For HfSeO (single layer), we search for the biaxial strain in its plane that yields a mean nearest-neighbour distance of 2.324 Å, allowing a deviation of 0.001 Å. Each trial is a calculation with PBE in CP2K 2026.2. A run is possible at each of 0, +0.5, +1 and +2 %, and these are the only settings we can use.

At 0 %, the initial run gives a value of 2.313 Å.

The result up to this point is too low. It is known that stretching a crystal usually moves its atoms apart, so the setting has to be shifted accordingly, and with +1 % the calculation gives 2.324 Å. This meets the target of 2.324 Å within the tolerance, and so the search is finished.